Reaching a target band gap for LiF (rock salt) by varying the biaxial strain in the (111) plane

To find the biaxial strain in the (111) plane for which the band gap of LiF (rock salt) equals 8.936 eV within 0.020 eV, we run a series of PBEsol+D3(BJ) calculations in GPAW 26.7.0. Runs can be carried out at -0.5, 0, +0.5 and +1 % but not in between or beyond these settings.

A first calculation at -0.5 % yields 9.136 eV. With the first run already at an end of the range and its value too high, there was just one direction left to go. Moving that way to 0 % gave 9.085 eV. The last step went the right way but not far enough, so we continue to +0.5 %. It gives 8.992 eV. A linear estimate through the two most recent results points to about +0.80 %. At +1 %, the nearest setting available, we get 8.900 eV. Settings +0.5 % and +1 % are neighbours, and the target of 8.936 eV lies between their results. Both are outside the tolerance, so the search ends here without success. Of the two, +1 % is closer, at 8.900 eV. Joining the two results with a straight line suggests the target would be reached at about +0.80 %.

The runs discussed so far are gathered below, listed in the sequence in which they were done.

| strain (%) | band gap (eV) |
|---|---|
| -0.5 | 9.136 |
| 0 | 9.085 |
| 0.5 | 8.992 |
| 1 | 8.900 |